Task: find the share of In replaced by Ga at which the mean nearest-neighbour distance of InAs (wurtzite) reaches 2.45 Å, within 0.01 Å. Calculations with r2SCAN in the unnamed code. Runs are available only at 0, 25, 50, 75 and 100 %.

At 0 %: 2.64 Å. Result of the first run is above the target. That run already sat at the limit of the range, so the search can only move one way. 25 % gives 2.57 Å. Estimate by straight line: 68 %. Next run at 75 %: 2.48 Å. A line through the last two results gives about 92 %. Nearest setting is 100 %, result 2.45 Å. This is within the tolerance around the target of 2.45 Å, so the search ends here after four runs.

Summary of all runs above, oldest first:

```
share replaced (%)  mean nearest-neighbour distance (Å)
0                                                  2.64
25                                                 2.57
75                                                 2.48
100                                                2.45
```